Picking out one of the single layers that contain chlorine by its electron affinity

We're looking among 15 single layers that contain chlorine for one with an electron affinity of 2.34 eV, to within 0.10 eV. We work through them one by one, using r2SCAN in VASP. From earlier calculations we already know the band gap for every candidate. The table lists them.

| candidate | band gap (eV) |
|---|---|
| Cd3SiPb2Cl18 | 1.8 |
| CoBrCl | 1.4 |
| Cd2I2BrCl | 3.0 |
| ZrCl2 | 0.8 |
| ZnSiCl6 | 4.4 |
| GeCl2 | 3.0 |
| Mg3SiPb2Cl18 | 2.0 |
| YCl3 | 5.6 |
| Mg2BrCl3 | 4.4 |
| Hg3SiPb2Cl18 | 1.7 |
| CaMg2Cl6 | 6.2 |
| GaInCl6 | 4.6 |
| BiCl3 | 3.8 |
| BiClO | 3.2 |
| Mg2Br3Cl | 4.3 |

So to pick the next candidate, we lean on what earlier results show for single layers that contain chlorine: those with a larger band gap mostly have a smaller electron affinity. Our first calculation is for ZrCl2, and it gives 3.96 eV. The value being too high, the search turns to GeCl2, which has a larger band gap (3.0 eV). Its calculated value is 4.20 eV. So GeCl2 took us further from the target, even though band gap said otherwise. Band gap is only a rough guide, and the search continues. Since the result is above the target, we pick YCl3 with its larger band gap of 5.6 eV. That gives 3.12 eV. Too high. Next is CaMg2Cl6, whose band gap is larger at 6.2 eV, and it gives 2.40 eV. This crystal fits, and the search ends after four runs.